At which biaxial strain in the (0001) plane does the volume per atom of AlCuO2 (P6_3/mmc) come to 9.77 Å³, within 0.03 Å³? Calculations with PBEsol in Quantum ESPRESSO are used to answer this. Only the settings -2, -1, 0, +1 and +2 % were available for the runs.

A first run is made at -2 % and gives 9.59 Å³.
With the value too low, the choice of the next setting follows from the fact that stretching a crystal usually gives it more volume. It is -1 %, with a result of 9.76 Å³.
Here the target of 9.77 Å³ is met within the tolerance, after two runs in total.